The aim is to find, among 13 films with (110) faces, a crystal whose electron affinity is 3.6 eV to within 0.1 eV. The electron affinity was computed with HSE06 in VASP 6.6.1, one candidate at a time. All structures were taken from an earlier relaxation with PBEsol. For each candidate, the band gap is already known from earlier calculations, as listed below.

```
candidate          crystal structure                     film  band gap (eV)
Ti2Rh2AsP(110)                     –    8 Å, P at the surface            0.6
BaTe(110)                  rock salt                    7.4 Å            1.6
KTi2AlO6(110)                   Amm2                    4.3 Å            4.9
Si2N2O(110)                   Cmc2_1                    9.4 Å            5.1
NaHO(110)                     P2_1/m                    9.4 Å            4.3
BAs(110)                           –  12 Å, As at the surface            0.9
Al5B2N7(110)                       –   11 Å, B at the surface            2.5
SrTe(110)                          –   9 Å, Sr at the surface            2.5
Cs2WCl4F2(110)                     –    7 Å, F at the surface            0.8
AlN(110)                 zinc blende                    9.3 Å            3.9
InSb(110)                zinc blende                    9.2 Å            1.4
Th5Si5Se4O16(110)                  –  13 Å, Se at the surface            2.7
HgTe(110)                zinc blende                   13.8 Å            0.9
```

Among films with (110) faces, a larger band gap mostly goes with a smaller electron affinity, according to earlier results. This guides which candidate to try next.

A first calculation for NaHO(110) gives 1.2 eV. This is below the target, so we turned to Ti2Rh2AsP(110), whose band gap of 0.6 eV is smaller. Its result is 3.6 eV. The search is complete: this is the crystal being looked for.